The task is to find, among 10 crystals of space group R-3m, one with a band gap of 2.420 eV, within 0.030 eV. Candidates are calculated one by one with LDA in SIESTA. The crystal structures were relaxed beforehand with a different method, PBE.

Candidates and their known mean atomic mass:

| candidate | mean atomic mass (u) |
|---|---|
| Y2Sc2Al3N7 | 31.9 |
| Ni3Ir | 92.1 |
| ZrZn2AuPd4 | 105.6 |
| Sc3Ga2N5 | 34.4 |
| MnO | 35.5 |
| FeO | 35.9 |
| TaW | 182.4 |
| Si4Ge | 37.0 |
| CoIr | 125.6 |
| MgZnO2 | 30.4 |

Earlier results for crystals of space group R-3m show a trend. Those with a higher mean atomic mass mostly have a smaller band gap. This guides the choice.

1. The first candidate is Sc3Ga2N5. Its band gap comes out at 0.442 eV.
2. The value falls short. The choice moves to a lower mean atomic mass: MgZnO2, at 30.4 u. It gives 2.434 eV.

That is close enough to 2.420 eV. This crystal is the answer.